The task is to find, among 15 crystals of space group P-3m1, a crystal with a band gap of 2.63 eV, give or take 0.10 eV. We compute the candidates one by one with r2SCAN+D3(BJ) in GPAW 26.7.0. The structures were relaxed beforehand with PBEsol.

Each candidate's mean atomic mass is given here:

| candidate | mean atomic mass (u) |
|---|---|
| SrMg2As2 | 57 |
| Mg3Bi2 | 98 |
| Cd3TeSe2 | 104 |
| Zn3TeSe2 | 80 |
| SrMg2Sb2 | 76 |
| Cs2RbCl3 | 76 |
| CuAg2Br3 | 86 |
| CuAuSn2 | 124 |
| SrZn2Sb2 | 92 |
| SrCd2As2 | 92 |
| CaBe2Sb2 | 60 |
| SrMg2Bi2 | 111 |
| Li2CuBr3 | 53 |
| Mg3Sb2 | 63 |
| Mg3TeSe2 | 60 |

Among crystals of space group P-3m1, mean atomic mass and band gap mostly move in opposite directions: a higher mean atomic mass tends to mean a smaller band gap. This guides our choice. The first candidate is Cd3TeSe2. Its band gap comes out as 0.00 eV. The value is below the target. We move to a lower mean atomic mass and try Mg3Sb2 (63 u), which gives 0.56 eV. Below target. Li2CuBr3 has a lower mean atomic mass, 53 u, and gives 2.69 eV. This is the crystal we wanted. We stop here.